Finding the pressure at which AlAs (zinc blende) reaches a target change in volume per atom

The question addressed here is which pressure brings the change in volume per atom of AlAs (zinc blende) to -1.96 %, to within 0.20 %, and it is answered by a series of PBEsol calculations with Quantum ESPRESSO. Within the present set of calculations, the setting can take only the values 1.5, 3, 4.5 and 6 GPa, and values in between are not accessible.

The first run, at 4.5 GPa, gives -5.38 %. This value is too low, and since a single run does not show which way to go, a second run is made at 1.5 GPa. It gives -1.97 %. The target of -1.96 % is thus met within the tolerance, which concludes the search.